Out of 10 crystals of space group Pnma, which one has a mean nearest-neighbour distance of 1.4576 Å (within 0.0600 Å)? To find out, we calculated the mean nearest-neighbour distance for the candidates one after the other, using MACE-MPA-0 in MACE 0.3.16. To guide the search, the table shows the known mean atomic mass of each candidate.

| candidate | mean atomic mass (u) |
|---|---|
| ZnIn2O4 | 51.29 |
| MnCoSi | 47.32 |
| FeHO2 | 22.21 |
| SrSnSe3 | 88.65 |
| ZnSO4 | 26.91 |
| Y2O3 | 45.16 |
| Ta2N3 | 80.78 |
| CsI3 | 128.40 |
| Sr2Sn | 97.98 |
| In2Se3 | 93.31 |

For crystals of space group Pnma, a higher mean atomic mass usually goes along with a larger mean nearest-neighbour distance, based on earlier results. This helped us choose the next candidate.

We started with In2Se3, which gives 2.6255 Å. This is higher than we want, so we went to FeHO2, whose mean atomic mass of 22.21 u is lower. We get 1.4343 Å. This crystal fits the target of 1.4576 Å, and the search ends after two runs.